Our aim was to tune the pressure until the volume per atom of ZnCu2PbSe4 (I-4) came within 0.1 Å³ of 24.6 Å³. All runs were done in UPET with PET-OMat-S. Our choice was restricted to the settings we could actually run, which were 0, 2, 4 and 6 GPa.

At 6 GPa, the result is 22.5 Å³.

Since pressure lowers the volume per atom and our value was too low, it made sense to try 4 GPa next. That run gave 23.1 Å³.

A linear estimate based on the last two runs gives about -1.0 GPa. We ran 0 GPa, as close to that as possible, and obtained 24.6 Å³.

That lies within the tolerance of the target, so no more runs are needed.

Here are all of the runs from this section, listed in the order they were carried out.

```json
[
  {"pressure (GPa)": 6, "volume per atom (Å³)": 22.5},
  {"pressure (GPa)": 4, "volume per atom (Å³)": 23.1},
  {"pressure (GPa)": 0, "volume per atom (Å³)": 24.6}
]
```